### Tuning the electron affinity of SiGeN2O (P2_1) by thickness of a film with (001) faces

This section asks which thickness of a film with (001) faces gives SiGeN2O (P2_1) an electron affinity of 3.689 eV, within 0.010 eV, and answers it with WC calculations in SIESTA. The geometries come from an earlier relaxation with PBEsol. Calculations can be done at 4.8, 9.6, 14.4 and 19.2 Å and at no other setting.

The first run, at 14.4 Å, gives 3.626 eV.
The value is too low. Since a single run does not show the direction, a second one follows at 9.6 Å and gives 3.687 eV.
The result lies close enough to 3.689 eV, so the search stops after two runs.